# Screening crystals that contain aluminium by density

This search goes through 14 crystals that contain aluminium to find one whose density is 4.2 g/cm³, within 0.3 g/cm³. Candidates are run one at a time with PET-OMat-S in UPET. The table below lists the mean atomic mass of each candidate, which is already known.

```
candidate,structure,mean atomic mass (u)
AlFe3B,Pm-3m,41
CrAl2,P6/mmm,35
AlIrMo2,P4/mmm,103
AlCdAsSe,R3m,73
Al2Ni2CuPt,P-4m2,72
TiAlCoPt,P4mm,82
AlIn3As4,P-43m,84
Al6Ni4CuPt,Pm,55
AlOs2W,Heusler,148
AlGa5Sb4As2,Cm,84
Al7Ga,Fm-3m,32
Al5Ni2IrRu,Pmm2,61
CrAl8W,C2/m,45
NdAlSi,I4_1md,66
```

Earlier results for crystals that contain aluminium show that those with a higher mean atomic mass mostly have a higher density. This guides which candidate to try next. Our first calculation, for NdAlSi, gives a density of 5.1 g/cm³. That is too high, so the next candidate has a lower mean atomic mass: Al6Ni4CuPt, with 55 u. It gives 7.1 g/cm³. Here the rule of thumb fails: the result for Al6Ni4CuPt lies further from the target. The mean atomic mass is only part of the picture, and the search continues. Since the value is too high, we pick Al7Ga, whose mean atomic mass is lower at 32 u. The calculation gives 3.2 g/cm³. The result is below the target. We move to a crystal with a higher mean atomic mass, AlFe3B at 41 u, and obtain 6.2 g/cm³. A straight line through the last two results puts the target at a mean atomic mass of about 35 u. Of the candidates left, CrAl2 comes nearest (35 u), and it gives 4.2 g/cm³. That settles it after five runs: this crystal is the one we were looking for.